Search over the pressure for ZnS (zinc blende), target band gap 2.085 eV, tolerance 0.010 eV. Method PBEsol, program VASP. Available settings for the runs: 0, 1.5, 3 and 6 GPa. No other values can be run.

Run 1, at 1.5 GPa, gives 2.166 eV.

Too high. One run does not show which way to go, so a second run at 0 GPa: 2.087 eV. That meets the target 2.085 eV within tolerance. Search stopped after two runs.